### Finding the biaxial strain in the (0001) plane that gives Ba2MnCrO6 (P-3m1) a chosen mean nearest-neighbour distance

The aim here is to find the biaxial strain in the (0001) plane at which the mean nearest-neighbour distance of Ba2MnCrO6 (P-3m1) reaches 2.1346 Å, to within 0.0010 Å. This was done with calculations using PBE in GPAW 26.7.0. Only a fixed set of settings was available for the calculations, namely -1, 0, +1 and +2 %, so the answer has to be one of these.

Starting at 0 % gives a value of 2.1192 Å. It is known that stretching a crystal usually moves its atoms apart. As the result up to this point was too low, this pointed towards +1 %, which gave 2.1265 Å. A straight line through the last two runs reaches the target at about +2.1 %. The nearest available setting is +2 %, which gives 2.1341 Å. The result is within the tolerance of the target, so the search finished after three runs.